## Identification of a crystal with the required elastic constant C13 among crystals that contain lithium

The elastic constant C13 is calculated with PBEsol in the unnamed code for one candidate at a time, until one of 11 crystals that contain lithium gives 49.95 GPa within 2.00 GPa.

The table below lists the formation energy of every candidate, as obtained in earlier calculations.

```
candidate          formation energy (eV/atom)
LiNbO3 (R3c)                            −2.63
LiAl2AgSe4 (I-4)                        −0.82
LiNbF3 (P6_3/mmc)                       −2.01
LiAl2AgTe4 (I-4)                        −0.48
LiMg2GaS4 (I-42m)                       −1.23
Li2AgHF2 (P-3m1)                        −1.40
LiLaIn6 (P4/mmm)                        −0.32
LiAl2AgS4 (I-4)                         −1.03
Li2WGeO6 (P4/m)                         −1.98
Li2NbSbO6 (R-3)                         −2.16
Li4AsH (I4_1/a)                         −0.53
```

Among crystals that contain lithium, a higher formation energy has mostly been found together with a lower elastic constant C13 in earlier calculations, and the search is guided accordingly.

1. An elastic constant C13 of 105.04 GPa is obtained for Li2NbSbO6, the first candidate.
2. The result is too high. LiAl2AgTe4, whose formation energy is higher at −0.48 eV/atom, follows and gives 32.80 GPa.
3. A straight line through the last two points meets the target at a formation energy of about −0.88 eV/atom. The nearest remaining crystal is LiAl2AgSe4 (−0.82 eV/atom), which gives 42.22 GPa.
4. From a straight line through the two latest results, a formation energy of about −1.10 eV/atom is expected. Of the remaining crystals, LiAl2AgS4 (−1.03 eV/atom) is nearest, giving 51.06 GPa.

With four runs made in total, this crystal is identified as the one sought.